# Screening formation energies of crystals that contain calcium

Using r2SCAN in VASP 6.6.1, candidates from 13 crystals that contain calcium are calculated one after the other until one has a formation energy within 0.1000 eV/atom of -1.3189 eV/atom.

Already available for every candidate is the mean atomic mass, listed here.

```
candidate    structure  mean atomic mass (u)
BaCaZr2O6         Cmcm                 45.59
SrCaN             P2/m                 47.24
Ca4BiAsO          Cmcm                 65.74
BaCaZr2O6         Amm2                 45.59
Ca3SeS2          P-3m1                 43.89
Ca3ZnO4          Pm-3m                 31.20
Ca2MgWO6        P2_1/c                 38.43
CaIn2C2           P2/m                 58.75
Ca3Hf3Ge2C2      P-4m2                 82.50
CaCdPd2        Heusler                 91.33
CaAg2O2       I4_1/amd                 57.56
Ca2SO             Pmma                 32.05
Ca4Sb2O         I4/mmm                 59.98
```

Previous data on crystals that contain calcium link a higher mean atomic mass to a higher formation energy in most cases, and that steers which candidate comes next.

Starting with CaIn2C2, the result is 0.7372 eV/atom. With the value too high, Ca3ZnO4 comes next for its lower mean atomic mass of 31.20 u, and it gives -2.7454 eV/atom. The linear estimate from the last two results is a mean atomic mass of about 42.48 u. Of the crystals left, Ca3SeS2, at 43.89 u, is nearest, and it gives -2.4064 eV/atom. Since this falls short, a candidate with a higher mean atomic mass is chosen: CaAg2O2 (57.56 u), which returns -1.2949 eV/atom. Close enough to -1.3189 eV/atom. This crystal is the one, found after four runs.